### On the choice of biaxial strain in the (0001) plane for a specified density in V2CoRuSi2 (R-3m)

The target is a density of 6.178 g/cm³ for V2CoRuSi2 (R-3m), with a tolerance of 0.004 g/cm³. The biaxial strain in the (0001) plane is varied between runs, each calculated with PBEsol in VASP. At settings other than -1.5, -1, -0.5 and 0 %, no runs could be done.

A first run is made at −0.5 %. It gives 6.205 g/cm³. It is known that stretching a crystal usually lowers its density. With the current value too high, the search therefore moves to 0 %, where the result is 6.179 g/cm³. The deviation from the target is now within the tolerance, and the search is concluded.